At which biaxial strain in the (001) plane does the minimum direct gap of AlBN2 (P-4m2) come to 3.655 eV, within 0.006 eV? We answer this with r2SCAN calculations in VASP. A separate relaxation with PBEsol gave the crystal structures. The available settings are -1.5, -1, -0.5 and 0 %. No others can be used.

At -1.5 %, the first run yields 3.742 eV. An extreme setting was tried first. The value there is too high. Only one direction is left open. Setting -0.5 % is run next. It yields 3.655 eV. This matches the target of 3.655 eV within the tolerance. The search ends after two runs.